The aim here is to find the pressure at which the lattice parameter a of RuS2 (Pa-3) reaches 5.4764 Å, within 0.0040 Å. The calculations use PET-OMAD-S+D3(BJ) in UPET 0.3.1. The settings available for the runs were 0, 3, 6 and 9 GPa, and no others.

Starting with 0 GPa, we get 5.5310 Å. The value so far is too high. Since pressure usually shortens the lattice parameters, the next setting should lie on the side that corrects this, so we try 6 GPa, which gives 5.4782 Å. With this result inside the tolerance, we can stop the search.